### Finding the biaxial strain in the plane normal to [001] that gives Li3N (P6/mmm) a set volume per atom

Task: find the biaxial strain in the plane normal to [001] at which the volume per atom of Li3N (P6/mmm) reaches 10.01 Å³ within 0.06 Å³, using r2SCAN calculations in the unnamed plane-wave code. Runs are possible only at -4.04, -3.37, -0.43, 0, +1.58, +2.33 and +3.03 %.

The run at 0 % comes out at 10.88 Å³. Because stretching a crystal usually gives it more volume, a value that is too high calls for -4.04 %. Result: 10.05 Å³. This lies within the tolerance. Done after two runs.